The question addressed here is at which thickness of a film with (111) faces the mean nearest-neighbour distance of Rb2WCl6 (Fm-3m) comes to 2.603 Å, allowing a deviation of 0.001 Å. Calculations with PBEsol, run in VASP 6.6.1, are used to answer it. The settings available for runs are 5.7, 11.4, 17 and 22.7 Å, and each run uses exactly one of them.

The initial run is made at 17 Å and gives 2.601 Å. The value is below the target. Since one run alone does not tell in which direction to go, a second one follows at 11.4 Å, giving 2.596 Å. The last step went the wrong way, so the next run is made on the other side, at 22.7 Å, and gives 2.603 Å. That result lies close enough to the target of 2.603 Å, and no further runs were needed.